Search for the biaxial strain in the (0001) plane that gives MnCo3 (R-3m) the wanted volume per atom

At which biaxial strain in the (0001) plane does the volume per atom of MnCo3 (R-3m) reach 11.003 Å³, within 0.010 Å³? This was determined with PBEsol calculations in GPAW 26.7.0. Only the settings -1.5, -1, -0.5 and 0 % were accessible in the calculations.

At −1 %, the initial value is 10.857 Å³. Given that stretching a crystal usually gives it more volume, and that the value so far is too low, the next setting is −0.5 %. It gives 10.931 Å³. A straight line through the last two runs reaches the target at about −0.01 %. The nearest available setting is 0 %, which gives 11.007 Å³. This lies within the tolerance, so the search ends here.